Which thickness of a film with (11-20) faces gives TiSiC2 (P3m1) an electron affinity of 3.05 eV, within 0.02 eV? Runs with WC in SIESTA 5.4.2 settle the question. The geometries used here had been relaxed with r2SCAN. Calculations are available only at the following settings: 4.9, 6.5, 8.1 and 9.7 Å.

The run at 6.5 Å comes first and gives 3.17 eV.

This is too high, and one run does not show which way to go. A second run at 9.7 Å gives 3.05 eV. The result meets the target of 3.05 eV within the tolerance, so no further run is needed. The search took two runs.